## Dependence of the lattice parameter c of CaSi (Cmcm) on the pressure

To determine the pressure at which CaSi (Cmcm) attains a lattice parameter c of 3.7820 Å, within 0.0060 Å, a series of r2SCAN calculations was carried out in the unnamed plane-wave code. Only the settings 0, 2, 4, 6 and 8 GPa can be examined, as the runs are restricted to these values.

The first calculation, at 0 GPa, gives 3.9043 Å. It is known that pressure usually shortens the lattice parameters. As the result so far was too high, the search continued with 4 GPa, yielding 3.8362 Å. According to a linear estimate from the last two runs, the target lies near 7.2 GPa. At 8 GPa, the nearest setting available, the calculation yields 3.7819 Å. This is close enough to the target of 3.7820 Å, and the search ended after three runs.